The goal is a surface energy of 2.843 J/m², within 0.020 J/m², among 9 films that contain aluminium. We calculate candidates one by one with EAM in LAMMPS. The table below lists the mean nearest-neighbour distance of each candidate from earlier calculations.

| candidate | crystal structure | film | mean nearest-neighbour distance (Å) |
|---|---|---|---|
| Al3Ni(010) | Pnma | 7.3 Å | 2.424 |
| Al4CuPt(100) | I422 | 12.3 Å | 2.597 |
| AlCo(110) | CsCl type | 12.1 Å | 2.404 |
| TaAlCo2(110) | Heusler | 8.3 Å | 2.576 |
| Al4NiCu2(11-20) | R3m | 5.5 Å | 2.566 |
| AlCu3(010) | P2_1/m | 6.7 Å | 2.523 |
| Al5Ni(100) | Cmmm | 3.9 Å | 2.555 |
| ZrAl3(100) | I4/mmm | 5.9 Å | 2.889 |
| AlPb(100) | C2/m | 15.8 Å | 2.969 |

We choose candidates using a trend from earlier results for films that contain aluminium: where the mean nearest-neighbour distance is larger, the surface energy is mostly lower.

We start with Al5Ni(100), which gives 1.134 J/m². The value falls short, and AlCo(110) (mean nearest-neighbour distance 2.404 Å, which is smaller) comes next, giving 2.838 J/m². This crystal meets the target of 2.843 J/m², so the search ends after two runs.